## Searching crystals of space group C2/m for a given electronic permittivity

Which of these 10 crystals of space group C2/m reaches an electronic permittivity of 9.43, to within 0.20? Candidates were calculated one by one, PBEsol in the unnamed plane-wave code.

Known band gaps from earlier calculations, per candidate:

```
candidate   band gap (eV)
Na3ClF2               4.9
ZrSi4GeN8             1.3
CaMgSe2               2.1
Sc2GaIn2N5            1.4
CrPb2O5               1.6
Y3InN4                1.0
LaCS                  1.3
Mg2SiGeO6             3.6
Sc3GaIn2N6            1.7
Sc2InCu3O6            1.8
```

In crystals of space group C2/m, the band gap and electronic permittivity have mostly moved in opposite directions in earlier results: a larger band gap, a lower electronic permittivity. That is used to pick the next candidate.

The first run, for Sc2InCu3O6, gives 5.88. Since the value is too low, a smaller band gap is needed. Y3InN4, with 1.0 eV, gives 9.36. This crystal meets the target within the tolerance. Total: two runs.